The transverse strain of SiGe (Ama2) as a function of strain along [100] under uniaxial stress

Calculations with Tersoff, run in LAMMPS 22 Jul 2025, were set up to find the strain along [100] under uniaxial stress at which the transverse strain of SiGe (Ama2) reached -0.332 %, give or take 0.040 %. Only a fixed set of settings was available for the simulations: -1.6, -0.8, +0.8 and +1.6 %.

At -1.6 %, the starting point, the result was 0.377 %. The value so far was too high. Since a crystal that is stretched in one direction usually shrinks across it, the next run used -0.8 %, which gave 0.183 %. A linear estimate from the last two runs put the target near +1.32 %, so the run was made at +1.6 %, the closest setting available. It gave -0.342 %. This matched -0.332 % closely enough, and the search was complete.

The table below lists every run described above, in the order in which it was made.

```
strain (%)  transverse strain (%)
-1.6                        0.377
-0.8                        0.183
1.6                        -0.342
```